Screening crystals that contain tellurium for a target maximum zone-centre phonon frequency without LO shift

The search covers 12 crystals that contain tellurium and looks for a maximum zone-centre phonon frequency without LO shift of 204 cm⁻¹ within 10 cm⁻¹. Each candidate is calculated in turn with PET-MAD-S 1.6+D3(BJ) in UPET. The volume per atom of every candidate is known from earlier calculations and is listed below.

\begin{tabular}{lrr}
\hline
candidate & structure & volume per atom (Å³) \\
\hline
Sb4Te3Se3 & Pmn2\_1 & 30.6 \\
BiSb3Te2Se4 & Pm & 29.3 \\
MgZnCd4Te6 & Cm & 33.1 \\
Zn5Te3Se2 & R3m & 25.7 \\
W4TeS7 & Cm & 19.1 \\
Al4TeSeS2 & P3m1 & 24.6 \\
WMoTeS3 & P3m1 & 19.5 \\
InSbTe2Se & R3m & 29.7 \\
PTeI & P3m1 & 29.6 \\
WMoTeS3 & Cm & 19.7 \\
Al4Te2SeS & P3m1 & 27.0 \\
AsTeI & P3m1 & 32.0 \\
\hline
\end{tabular}

Earlier results for crystals that contain tellurium indicate that those with a larger volume per atom mostly have a lower maximum zone-centre phonon frequency without LO shift, and the search uses this.

1. First, WMoTeS3 (P3m1) is calculated. Its maximum zone-centre phonon frequency without LO shift is 433 cm⁻¹.
2. To lower the result, InSbTe2Se is tried, with a larger volume per atom of 29.7 Å³. It gives 188 cm⁻¹.
3. Linear estimate: volume per atom of about 29.0 Å³. Nearest remaining candidate: BiSb3Te2Se4 (29.3 Å³), giving 202 cm⁻¹.

The crystal therefore meets the target 204 cm⁻¹, which completes the search.